For SrHfTiPbO6 (Pmmm), the aim is an in-plane stress of -8.7 GPa, within 1.0 GPa, and the quantity to be varied is the biaxial strain in the (001) plane. The calculations were carried out at the PET-OMAD-S+D3(BJ) level in UPET. Calculations are, however, available only at -3, -1.5, +1.5 and +3 %, so the answer must be drawn from these settings alone.

The calculation at -1.5 % returns -5.5 GPa.

-3 % is the setting taken next. The reasoning is straightforward: the value is at present too high, and more stretching needs more tensile stress. At -3 % the calculation gives -11.7 GPa. Thus no available setting reproduces the target of -8.7 GPa to within the tolerance. It lies between the values obtained for the adjacent settings -3 % and -1.5 %. The closer is -3 %, with -11.7 GPa, and interpolating in a straight line between the two gives about -2.3 %.